Which of 10 crystals of space group R-3m has a density of 17.472 g/cm³, within 0.200 g/cm³? To find out, I calculated the density of the candidates one at a time with LDA in VASP 6.6.1. The mean atomic mass is already known for every candidate and is listed below:

| candidate | mean atomic mass (u) |
|---|---|
| Cu | 63.5 |
| Hf2Al3Ni | 82.8 |
| MnW3 | 151.6 |
| ScGaN2 | 35.7 |
| MgHfAs2 | 88.2 |
| Fe2Pd3 | 86.2 |
| K2Sn2O3 | 51.9 |
| Hf2Al3Pd | 90.7 |
| Zr6TiN7 | 49.5 |
| NiPd | 82.6 |

The search was guided by a trend seen in earlier results for crystals of space group R-3m, namely that a higher mean atomic mass mostly comes with a higher density.

1. For Zr6TiN7, the first candidate, the result was 7.293 g/cm³.
2. The result being too low, the next candidate was MnW3, which has a higher mean atomic mass (151.6 u). It gave 17.485 g/cm³.

This crystal is therefore the one sought, found after two runs.